This search looked for a crystal among 10 films with (110) faces whose ionisation energy came to 5.516 eV within 0.080 eV, calculating each candidate in turn with WC in Quantum ESPRESSO 7.5. The crystal structures had been relaxed beforehand with PBEsol.

Earlier calculations had already given the band gap of every candidate. These values were as follows.

\begin{tabular}{lrrr}
\hline
candidate & crystal structure & film & band gap (eV) \\
\hline
Sc4AlN5(110) & C2/m & 8.8 Å & 0.69 \\
Zr3W2O10(110) & – & 7 Å, W at the surface & 0.31 \\
Si(110) & diamond & 7.7 Å, H-capped & 1.10 \\
SiO2(110) & rutile & 14.8 Å & 3.85 \\
AlSb(110) & zinc blende & 10.9 Å & 0.45 \\
Cs2PtBr6(110) & – & 8 Å, Br at the surface & 1.64 \\
Y2Si2O7(110) & C2/m & 16.1 Å & 4.31 \\
GaAlN2(110) & – & 8 Å, Al at the surface & 0.98 \\
AlN(110) & zinc blende & 7.7 Å & 2.30 \\
ZrO2(110) & – & 7 Å, Zr at the surface & 3.26 \\
\hline
\end{tabular}

Earlier results for films with (110) faces had shown that those with a larger band gap mostly had a higher ionisation energy. This guided the choice of candidates. Calculation began with AlSb(110), whose ionisation energy came out at 4.882 eV. This was too low, so a crystal with a larger band gap came next: Si(110), with 1.10 eV. It gave 4.737 eV. Against the rule of thumb, the result for Si(110) lay further from the target than before. The band gap thus did not account for everything, and the search proceeded. Since the value was below the target, the search moved to a larger band gap with AlN(110), at 2.30 eV, which gave 5.522 eV. This crystal was the one sought, and no further candidates were examined.